### Determination of the biaxial strain in the (001) plane at which Na4SeS (P4/mmm) attains a specified mean nearest-neighbour distance

At which biaxial strain in the (001) plane does the mean nearest-neighbour distance of Na4SeS (P4/mmm) come to 2.8443 Å, to within 0.0030 Å? This is answered here by PET-MAD-S 1.6 calculations using UPET. The available settings are restricted to -2, -1, 0, +1 and +2 %.

The first run, at +2 %, gives 2.8863 Å. So far the value is too high. It is known that stretching a crystal usually moves its atoms apart, and the search is therefore moved to +1 %, where 2.8714 Å results.

On a straight line through the last two results the target lies near −0.8 %. This is approximated by −1 %, which gives 2.8427 Å. The target of 2.8443 Å is thus reached within the tolerance, and the search ends here.